# The share of Hg replaced by Zn at which Hg3SeS2 (Cm) reaches the target lattice parameter a

For Hg3SeS2 (Cm), the lattice parameter a is to be brought to 7.095 Å, within 0.030 Å, by varying the share of Hg replaced by Zn. Calculations with Stillinger-Weber in LAMMPS supply the values. Only the settings 0, 33.3, 50, 83.3 and 100 % can be computed.

Run one is made at 50 % and gives 6.998 Å.

This is too low, and one run does not show which direction to take. A second run at 33.3 % gives 7.081 Å. This is within the tolerance, and the search ends.